Which of 8 sheets that contain silicon has an electron affinity of 2.970 eV, within a tolerance of 0.040 eV? To answer this, the electron affinity of individual candidates is calculated in turn with r2SCAN+D3(BJ) in VASP. Earlier calculations provide the band gap for every candidate. These values are collected below.

| candidate | form | band gap (eV) |
|---|---|---|
| SiS2 | single layer | 2.1 |
| ScSiTe3 | 2 layers | 0.9 |
| SiP | 2 layers | 1.8 |
| SiH | 4 layers | 2.3 |
| ScSiSe3 | 2 layers | 1.6 |
| CrSiTe3 | 2 layers | 0.7 |
| SiP2 | 2 layers | 1.6 |
| InSiTe3 | single layer | 1.1 |

For sheets that contain silicon, previous results suggest that the band gap and the electron affinity tend to move in opposite directions: those with a larger band gap mostly have a smaller electron affinity. This serves as a guide in the present search. The first candidate is ScSiSe3, with an electron affinity of 4.867 eV. This value is too high, so a crystal with a larger band gap is considered next: SiH, whose band gap is 2.3 eV. It gives 2.979 eV. The deviation from the target lies within the tolerance. This crystal is accordingly the one sought, found after two runs.